### In-plane stress of La4Ni3O10 (I4/mmm) as a function of biaxial strain in the (001) plane

The task is to find the biaxial strain in the (001) plane at which the in-plane stress of La4Ni3O10 (I4/mmm) reaches 4.80 GPa, within 0.50 GPa. PBEsol calculations in VASP 6.6.1 provide the answer. The available runs cover -1.6, -0.8, +0.8 and +1.6 % and no settings in between.

We start at +0.8 % and obtain 2.15 GPa.

The current result is too low, and more stretching needs more tensile stress. The search therefore tries +1.6 % next and obtains 4.52 GPa. That result meets the tolerance, and the search ends after two runs.